Which of the films that contain indium meets a target surface energy

This search looks for a surface energy of 1.527 J/m², within 0.030 J/m², among 12 films that contain indium, calculating one candidate at a time with r2SCAN in VASP 6.6.1. Earlier calculations give the mean nearest-neighbour distance of each candidate:

```
candidate          crystal structure    film  mean nearest-neighbour distance (Å)
Ga2InSbAs2(11-20)               P3m1   4.3 Å                               2.4792
Sc3In2N5(010)                   Immm   4.5 Å                               2.1934
YSc2InN4(100)                 I4/mmm  11.6 Å                               2.2606
GaIn2P3(010)                    Imm2   6.1 Å                               2.4461
GaInSb2(11-20)                   R3m   8.9 Å                               2.6973
NaInSe2(11-20)                  R-3m   4.0 Å                               2.6759
InAlN2(11-20)                   P3m1   6.6 Å                               1.9264
In2Pd(010)                    I4/mmm   5.5 Å                               2.8648
AlGaInAs3(010)                  Imm2   6.2 Å                               2.4901
Al3InBAs5(11-20)                 R3m   5.9 Å                               2.3179
In2Ni3Sb2(001)                  C2/m   9.9 Å                               2.5197
GaIn2SbAs2(010)                   Cm   6.4 Å                               2.5561
```

Earlier results for films that contain indium show that a larger mean nearest-neighbour distance mostly goes with a lower surface energy. This guides the choice. First calculated is In2Ni3Sb2(001): 0.667 J/m². A smaller mean nearest-neighbour distance should raise the result, so InAlN2(11-20) (1.9264 Å) follows and gives 1.525 J/m². This is the crystal the search was looking for.